Using SevenNet-0 in SevenNet, I compute the bulk modulus of one candidate after another among 12 crystals that contain aluminium until one is at 53 GPa to within 6 GPa. I collected the volume per atom of the candidates from earlier calculations:

```
candidate	structure	volume per atom (Å³)
Al4Cd	R-3m	17.94
YScAlN3	P3m1	11.60
TaAlPb2O6	Fm-3m	12.41
Al2Ga3Sb2As3	I-4m2	26.07
Al2Ga2SbP3	Pm	22.55
AlInO3	R-3	10.88
LuScAl2O6	P4/mmm	9.86
ZnAl4CuO8	F-43m	9.77
Sc2AlGaN4	P2/m	10.41
AlCo3Cu4	P3m1	11.85
CaLuAl4Ge4	P2/m	21.14
ScAlGa4In2O12	P1	11.96
```

Previous results for crystals that contain aluminium link a larger volume per atom with a lower bulk modulus in most cases, and I choose the next candidate with that in mind.

Candidate 1 is ZnAl4CuO8. Result: 183 GPa. Above target. Next candidate: CaLuAl4Ge4, volume per atom 21.14 Å³, which is larger. It gives 61 GPa. Linear estimate: volume per atom about 21.89 Å³. Nearest remaining: Al2Ga2SbP3, 22.55 Å³. Result: 72 GPa. I expected Al2Ga2SbP3 to come closer, but it moved away. The volume per atom does not tell the whole story. To bring the value down I chose Al2Ga3Sb2As3, whose volume per atom of 26.07 Å³ is larger. Its result is 50 GPa. Close enough to 53 GPa. This is the one.